This section searches for the biaxial strain in the (001) plane that brings the mean nearest-neighbour distance of NiSi3P4 (I-42m) to 2.1886 Å, to within 0.0010 Å, using PBEsol calculations in CP2K 2026.2. For this question the available settings are -1, 0, +1 and +2 %. No other values can be computed.

At 0 %, the first run yields 2.1930 Å. Here the value is too high, and stretching a crystal usually moves its atoms apart. This points to -1 % as the next setting, which yields 2.1858 Å. Between -1 % and 0 %, two neighbouring settings, the result passes the target of 2.1886 Å, yet neither run lands within the tolerance. The best available setting is -1 %, which gives 2.1858 Å. Joining the two results with a straight line suggests about -0.6 %.